To find the biaxial strain in the (001) plane at which the density of TiO2 (C2/m) comes to 3.97 g/cm³ within 0.01 g/cm³, we ran LDA calculations in CP2K 2026.2. Runs were only possible at -3, -1.5, 0, +1.5 and +3 %.

At 0 %, the first calculation gave 3.84 g/cm³. Because stretching a crystal usually lowers its density and the last result was too low, the next setting followed directly: -3 %. Its run gave 3.97 g/cm³. It lay within the tolerance, and the search stopped there.